A search over the strain along [010] under uniaxial stress for a given uniaxial stress of Mg4HfSiO8 (C2/m)

Using PET-OMAD-S in UPET 0.3.1, we searched for the strain along [010] under uniaxial stress at which the uniaxial stress of Mg4HfSiO8 (C2/m) equalled 2.21 GPa within 0.20 GPa. Calculations were limited to the settings -2, -1, +1 and +2 %.

We began at −2 % and obtained −3.37 GPa.
Given a value that was too low, and given that more stretching needs more tensile stress, the search moved to −1 %. The calculation returned −1.61 GPa.
Drawing a straight line through the last two results, we estimated the target at about +1.2 %. We ran at +1 %, the nearest available setting, and obtained 1.61 GPa.
The result had moved towards the target without reaching it, so +2 % was tried next, with 2.69 GPa as the result.
No setting met the target. The results for +1 % and +2 %, two neighbouring settings, bracketed 2.21 GPa, but both lay outside the tolerance. The nearest was +2 % at 2.69 GPa, and linear interpolation between them put the target at roughly +1.6 %.